Target maximum zone-centre phonon frequency without LO shift across crystals of space group P2/m

This search looks for a maximum zone-centre phonon frequency without LO shift of 957 cm⁻¹, within 20 cm⁻¹, among 12 crystals of space group P2/m, calculating one candidate at a time with PBEsol in VASP 6.6.1. The mean atomic mass is already known for every candidate:

| candidate | mean atomic mass (u) |
|---|---|
| Al2CoNi | 42.9 |
| Sc2AlGa3N6 | 34.2 |
| Si3GeO8 | 23.7 |
| MgAlSe2I | 67.2 |
| NbWMo2 | 117.2 |
| MnFeCo2 | 57.2 |
| LuSc2InN4 | 54.5 |
| MgGaSe2I | 75.8 |
| TiGe3O8 | 32.8 |
| MgInSe2I | 84.8 |
| Y3Sc2InN6 | 46.3 |
| Mg4ZrSnO8 | 31.1 |

Within crystals of space group P2/m, earlier results indicate that the maximum zone-centre phonon frequency without LO shift is mostly lower where the mean atomic mass is higher. This guides which candidate comes next.

For MgAlSe2I, the first candidate, the maximum zone-centre phonon frequency without LO shift comes out as 374 cm⁻¹. A lower mean atomic mass should raise the result, so Si3GeO8 (23.7 u) follows and gives 944 cm⁻¹. This crystal fits the target, and no further candidates are needed.